Here is the question. Which of these 10 crystals that contain indium has an effective electron mass of 0.488 mₑ, within 0.020 mₑ? We calculate the effective electron mass one candidate at a time, with PBEsol in VASP.

Here is the band gap of each candidate. We know these from earlier calculations.

```
candidate            band gap (eV)
Al5InSb2As4 (C222)           0.893
Y2Ga3InN6 (P31m)             0.938
Y2Sc2InN5 (P1)               0.698
ScInN2 (I-42d)               1.850
Al2GaIn3P6 (P3m1)            0.802
Sc2Al2InN5 (C2/m)            1.705
SrLiAlIn2P4 (P-42m)          0.652
Sc2In2BN5 (Cm)               0.738
ScAlIn2N4 (R-3m)             1.690
AlIn3P4 (R3m)                0.991
```

Earlier results give us a hint for crystals that contain indium. Those with a larger band gap mostly have a larger effective electron mass as well. We let this guide the choice. Take Al2GaIn3P6 first. It gives 0.130 mₑ. Too low. We move to ScAlIn2N4, whose band gap is larger at 1.690 eV. That gives 0.485 mₑ. That is close enough to the target. This crystal is the one, and it took two runs to find.